Which biaxial strain in the (001) plane brings the Fermi velocity of TiRh (P4/mmm) to 3.77 ×10⁵ m/s, within 0.02 ×10⁵ m/s? r2SCAN calculations in GPAW give the answer. We can run at -2, -1, 0, +1 and +2 % only.

Starting at 0 % gives 3.67 ×10⁵ m/s.

The result is too low. To find the direction, a second run is made at −2 %, which gives 3.90 ×10⁵ m/s.

From the last two runs, a straight line points to about −0.9 %. Running at the nearest setting, −1 %, gives 3.77 ×10⁵ m/s.

The target, 3.77 ×10⁵ m/s, is reached within tolerance, so the search ends here after three runs.

For reference, here are all runs described above, in the order they were made:

| strain (%) | mean Fermi velocity (×10⁵ m/s) |
|---|---|
| 0 | 3.67 |
| −2 | 3.90 |
| −1 | 3.77 |